Lattice parameter a of Hf2Sn2Se5S3 (Pm) tuned by share of Se replaced by Te

Task: find the share of Se replaced by Te at which the lattice parameter a of Hf2Sn2Se5S3 (Pm) reached 6.842 Å, within 0.020 Å. Calculations were run with r2SCAN+D3(BJ) in VASP. Only the settings 0, 20, 60, 80 and 100 % were available for runs.

A first calculation at 60 % gave 6.762 Å. Since the value was too low and one run gave no direction, the next run was placed at 80 %. Result: 6.846 Å. This result was close enough to the target of 6.842 Å, within the tolerance, and the search was finished. Between the runs, interpolation gave about 79.0 % as the setting for exactly 6.842 Å.